Finding the biaxial strain in its plane that gives W2MoSe2S4 (single layer) a target mean nearest-neighbour distance

Calculations with GFN1-xTB in tblite are used to find out at which biaxial strain in its plane the mean nearest-neighbour distance of W2MoSe2S4 (single layer) equals 2.451 Å, to within 0.002 Å. The set of settings for which runs can be carried out is fixed to 0, +1, +2 and +4 %.

The starting point is 0 %, and the result there is 2.444 Å. So far the value is too low. It is known that stretching a crystal usually moves its atoms apart, and this points to +1 % as the next setting. The run there returns 2.451 Å. That is close enough to the target of 2.451 Å, and the search stops after two runs.